**A search for a wanted ionisation energy among films with (0001) faces**

There are 10 films with (0001) faces to choose from. The aim is an ionisation energy of 11.451 eV, within 0.200 eV. Candidates are calculated one after the other with HSE06@PBE in GPAW. The structures used here were not relaxed with the same method. Their relaxation had been done with r2SCAN. We already have the band gap of each candidate from earlier calculations. The values are as follows.

| candidate | crystal structure | film | band gap (eV) |
|---|---|---|---|
| Lu2S3(0001) | R-3c | 9.0 Å | 3.587 |
| MgSiO3(0001) | R-3 | 4.6 Å | 4.673 |
| Si2Ge2Cl(0001) | – | 13 Å, H-capped, Cl at the surface | 1.118 |
| Si2Ge2F(0001) | – | 13 Å, H-capped, F at the surface | 1.148 |
| LaOF(0001) | R-3m | 6.7 Å | 5.799 |
| LuInO3(0001) | R-3 | 9.8 Å | 3.684 |
| SiO2(0001) | P3_221 | 5.5 Å | 5.502 |
| LuOF(0001) | R-3m | 18.6 Å | 6.192 |
| C(0001) | P6_3/mmc | 6.2 Å, H-capped | 3.358 |
| BeF2(0001) | P3_121 | 5.2 Å | 9.540 |

We use a rule from earlier results for films with (0001) faces. In these crystals, the ionisation energy mostly rises with the band gap. So a larger band gap points to a higher ionisation energy.

The first candidate is Si2Ge2Cl(0001). Its ionisation energy comes out at 6.227 eV. This result is too low. A crystal with a larger band gap is tried next. That is LuOF(0001), with a band gap of 6.192 eV. It gives 7.859 eV. The value lies below the target. So the next candidate should have a larger band gap. We take BeF2(0001), whose band gap is 9.540 eV. The result is 11.446 eV. BeF2(0001) meets the target. Its value is 11.446 eV.